**A crystal with the wanted electron affinity among films that contain arsenic**

The task here is to pick out, from 12 films that contain arsenic, one with an electron affinity of 3.685 eV to within 0.060 eV. The electron affinity is calculated one crystal after another, using r2SCAN in VASP. All structures come from an earlier relaxation with PBEsol. Here is the band gap for each candidate, taken from earlier calculations.

```
candidate            crystal structure                    film  band gap (eV)
AlAs(110)                  zinc blende                   6.0 Å            0.5
CdGeAs2(110)                     I-42d                   8.4 Å            0.7
Al4GaAs5(100)                      I-4                  18.0 Å            0.8
GaAs(110)                  zinc blende                  10.1 Å            1.0
Al2SbAs(110)                         –  8 Å, Sb at the surface            0.7
AlGa4As5(100)                      I-4                  13.5 Å            1.0
Ga2BSb2As(100)                    Imm2                   4.0 Å            1.1
Al5As2P3(11-20)                    R3m                   5.9 Å            0.6
Ga2In2SbAsN2(11-20)                  –  7 Å, Sb at the surface            0.2
Ga3SbAs2(010)                     Imm2                  18.6 Å            0.8
In2SbAs(110)                         –  9 Å, As at the surface            0.9
Al3In2AsP4(11-20)                  R3m                   4.0 Å            2.3
```

The choice leans on earlier results for films that contain arsenic, where a larger band gap has mostly meant a smaller electron affinity.

Candidate 1 is Ga2BSb2As(100), with an electron affinity of 3.885 eV. The result is above the target, so the next candidate should have a larger band gap. Al3In2AsP4(11-20) has 2.3 eV and comes out at 3.634 eV. That matches the target of 3.685 eV, and the search is done after two runs.